# Picking a crystal by its volume per atom from crystals that contain germanium

Among 8 crystals that contain germanium, we want one whose volume per atom comes to 17.4 Å³, within 0.5 Å³. The calculations use PBEsol in SIESTA 5.4.2, one candidate at a time. The table below lists the mean atomic mass of each candidate, which we already know.

\begin{tabular}{lrr}
\hline
candidate & structure & mean atomic mass (u) \\
\hline
SiGe3Pb4 & Pm & 134 \\
ZnAlGe & P4mm & 55 \\
NbGe3 & I4/mmm & 78 \\
NaTlGeF6 & F-43m & 46 \\
Zr3GeO8 & C222 & 40 \\
In2CdGeAs4 & I-42m & 89 \\
Ge3Pb2C5 & C2 & 69 \\
SiGeSn2O8 & C2/m & 39 \\
\hline
\end{tabular}

Earlier results for crystals that contain germanium show that those with a higher mean atomic mass mostly have a larger volume per atom. We use this to guide our choice.

We start with Ge3Pb2C5. Its volume per atom comes out as 14.4 Å³.

We are below the target, which points to a higher mean atomic mass. The next candidate is In2CdGeAs4, with a mean atomic mass of 89 u, and it gives 27.1 Å³.

The linear estimate from the last two results is a mean atomic mass of about 74 u. Among those left, NbGe3 is nearest at 78 u, and its result is 17.2 Å³.

So this is the crystal we were looking for, and the search stops here after three runs.